### Solving for pressure: the lattice parameter a of AlSb (zinc blende)

At which pressure does the lattice parameter a of AlSb (zinc blende) reach 6.09 Å, within 0.01 Å? PBEsol calculations in Quantum ESPRESSO answer this. Runs are possible at 0, 0.5, 1 and 2 GPa, and at no other setting.

We start at 0 GPa and obtain 6.16 Å. The current result is too high. We use the fact that pressure usually shortens the lattice parameters and choose 0.5 GPa as the next setting. This run gives 6.14 Å.

A straight line through the last two runs reaches the target at about 1.75 GPa. The nearest available setting, 2 GPa, gives 6.09 Å. This matches the target 6.09 Å within the tolerance, so no further run is needed. The search uses three runs.

The following table collects the runs in the sequence in which they are carried out.

| pressure (GPa) | a (Å) |
|---|---|
| 0 | 6.16 |
| 0.5 | 6.14 |
| 2 | 6.09 |